Using PBE in VASP, I searched for the biaxial strain in the (001) plane at which Ta3VO10 (Pm) has a minimum direct gap of 1.48 eV, within 0.01 eV. Settings other than -0.8, 0, +0.8 and +1.6 % could not be run, so only those values are covered.

The first run, at 0 %, gives 1.51 eV. To see which way to go from a value that is too high, a second run at +1.6 % is needed. It gives 1.46 eV.

A straight line through the last two runs reaches the target at about +0.96 %. The nearest available setting is +0.8 %, which gives 1.48 eV. That is within tolerance of the target, so the search stops here.